Formation energy as a selection criterion for crystals of four elements

Among 12 crystals of four elements we look for a crystal whose formation energy is -1.327 eV/atom to within 0.090 eV/atom. Each candidate is calculated separately with revPBE, using GPAW. The mean nearest-neighbour distance of each candidate is known from earlier calculations and is listed below.

\begin{tabular}{lrr}
\hline
candidate & structure & mean nearest-neighbour distance (Å) \\
\hline
Al3GaSb3As & R3m & 2.6098 \\
ScAl2GaN4 & P3m1 & 1.9535 \\
Hf3AsPS3 & P-6 & 2.5881 \\
Zr6AlSiC4 & P-6m2 & 2.4094 \\
Al3GaSb2As2 & Cmm2 & 2.5749 \\
Ba2LaPO6 & Fm-3m & 2.0793 \\
BaHfAl2O6 & P4/mmm & 2.0272 \\
ScAlGa2O6 & R3 & 1.9642 \\
Ti6AlSiC4 & P-6m2 & 2.2325 \\
YAl2GaN4 & P3m1 & 1.9739 \\
TiTa2VC2 & P3m1 & 2.1447 \\
AlInCu2O4 & P-3m1 & 1.9427 \\
\hline
\end{tabular}

The choice is guided by a trend seen in earlier results for crystals of four elements: where the mean nearest-neighbour distance is larger, the formation energy is mostly higher.

1. We start with YAl2GaN4, which gives -0.857 eV/atom.
2. Since the value exceeds the target, we turn to a crystal with a smaller mean nearest-neighbour distance, AlInCu2O4 (1.9427 Å). Its result is -1.347 eV/atom.

This matches the target of -1.327 eV/atom within the tolerance. The crystal sought has been found.